## Pressure and the lattice parameter a of MgCN2 (R-3m)

Search log for MgCN2 (R-3m): which pressure gives a lattice parameter a of 3.23 Å, with a tolerance of 0.01 Å? Each point is an LDA calculation in CP2K 2026.2. Available settings for the runs: 0, 4, 8, 12 and 16 GPa, and no others.

Run 1, at 12 GPa, comes out at 3.09 Å.
Because pressure usually shortens the lattice parameters, a value that is too low means stepping toward 8 GPa. Result: 3.13 Å.
The target should fall at about -2.0 GPa, going by a straight line through the last two runs. 0 GPa is the nearest available choice and gives 3.23 Å.
Close enough to 3.23 Å. Done after three runs.